Among 11 films with (11-20) faces, which one reaches a surface energy of 1.915 J/m², within 0.090 J/m²? Candidates are calculated one by one with r2SCAN in the unnamed plane-wave code.

For each candidate, the mean nearest-neighbour distance is available from earlier calculations:

| candidate | crystal structure | film | mean nearest-neighbour distance (Å) |
|---|---|---|---|
| MgCdTe2(11-20) | P3m1 | 6.9 Å | 2.76 |
| TaMoCN(11-20) | P3m1 | 8.8 Å | 2.10 |
| InCuO2(11-20) | P3m1 | 5.2 Å | 1.97 |
| Si9Pb(11-20) | R3m | 5.9 Å | 2.33 |
| Hf4BiAsP2(11-20) | P-6m2 | 5.6 Å | 2.54 |
| Cs2O(11-20) | R-3m | 4.1 Å | 2.64 |
| ZnSiO3(11-20) | R-3 | 9.5 Å | 1.77 |
| ZrMoN2(11-20) | P-6m2 | 6.0 Å | 2.06 |
| KHgAs(11-20) | P6_3/mmc | 4.5 Å | 2.75 |
| Sc2BiP(11-20) | P6_3/mmc | 3.8 Å | 2.64 |
| ZrHfNbN3(11-20) | P3m1 | 9.5 Å | 2.13 |

For films with (11-20) faces, earlier results suggest that a larger mean nearest-neighbour distance usually comes with a lower surface energy, so the choice follows that trend. First up is Si9Pb(11-20), which gives 1.135 J/m². To bring the value up, ZrMoN2(11-20) is next, as its mean nearest-neighbour distance is smaller (2.06 Å). The result is 1.871 J/m². So ZrMoN2(11-20) does it, giving 1.871 J/m², after two runs.